## Screening crystals that contain chlorine for a target volume per atom

The task is to find, among 12 crystals that contain chlorine, a crystal whose volume per atom is 16.4 Å³ within 0.4 Å³. Each candidate is calculated in turn with PBEsol, using SIESTA 5.4.2. The mean atomic mass of each candidate is already known and is given in the table below.

```
candidate  structure  mean atomic mass (u)
In2H2ClF3       Fmmm                 40.51
Sr2H2BrCl       P4mm                 48.77
Ba2NCl          R-3m                 81.03
Rb2NaYCl6      Fm-3m                 49.55
Cr2SbCl         R-3m                 65.30
Li4Br3Cl       Pm-3m                 37.87
NiCl3           R-3c                 41.26
Cu2Cl3          R-3c                 46.69
Ca2ClF3          R3m                 28.77
PbClF         P4/nmm                 87.22
Ti2NClF2        Pmmm                 30.53
RbKWCl6        F-43m                 57.90
```

Earlier results for crystals that contain chlorine show that those with a higher mean atomic mass mostly have a larger volume per atom. We use this to guide the choice. Take Ba2NCl first. Its calculated volume per atom is 27.0 Å³. To bring the value down, we move to Li4Br3Cl, whose mean atomic mass of 37.87 u is lower. Its result is 19.3 Å³. The result is above the target. The next candidate should have a lower mean atomic mass, and Ca2ClF3, at 28.77 u, gives 16.6 Å³. This crystal is therefore the one we wanted, found after three runs.